**Finding the biaxial strain in the (0001) plane that gives TiNbAlC (P-6m2) a set density**

The task: find the biaxial strain in the (0001) plane that gives TiNbAlC (P-6m2) a density of 5.31 g/cm³, within 0.01 g/cm³. We calculate with PET-OMAD-S in UPET 0.3.1. We can run the calculation only at -0.8, 0, +0.8 and +1.6 %.

The search starts at 0 %, with a result of 5.36 g/cm³. Here stretching a crystal usually lowers its density. Our result is too high, so +0.8 % is the sensible next step. It yields 5.30 g/cm³. We are within the tolerance now, and the search stops after two runs. The runs bracket the target. Interpolation places exactly 5.31 g/cm³ near +0.667 %.